# A screen of crystals of space group R3m that contain carbon by longitudinal speed of sound

Among 11 crystals of space group R3m that contain carbon, the search looks for one with a longitudinal speed of sound of 7.29 km/s (within 0.10 km/s). Each candidate is calculated separately with PET-MAD-S 1.6 in UPET. Listed below is the volume per atom for each candidate, known from calculations carried out earlier.

```
candidate  volume per atom (Å³)
TiWPC                    12.688
Si4GeC5                  10.663
TiNb3WC5                 10.892
MgSnCS                   20.535
Ti4MoC2N3                 9.873
Zr3HfCN3                 12.291
Si4Ge4SnC                20.384
HfMoCN                   11.079
TiMoCN                   10.017
ZrMoCN                   11.330
TiWMoC2                  11.638
```

Among crystals of space group R3m that contain carbon, earlier results suggest that the longitudinal speed of sound mostly falls as the volume per atom rises. The search uses this to choose the next candidate.

For the first candidate, Ti4MoC2N3, the calculation gives 8.69 km/s.

That is above the target. The next candidate therefore has a larger volume per atom: TiWPC, at 12.688 Å³, which gives 6.32 km/s.

A linear estimate from the last two results places the target near a volume per atom of 11.536 Å³. The closest remaining candidate is TiWMoC2, at 11.638 Å³. It gives 6.18 km/s.

The result for TiWMoC2 moved away from the target, against the rule of thumb. So the volume per atom is not all that counts, and the search continues. To bring the result up, the search picks a crystal with a smaller volume per atom: Si4GeC5 (10.663 Å³). It gives 10.63 km/s.

Drawing a straight line through the last two points gives a volume per atom of roughly 11.395 Å³ for the target, and the nearest remaining candidate, ZrMoCN (11.330 Å³), yields 7.37 km/s.

The search stops here, since this crystal is the one that was looked for.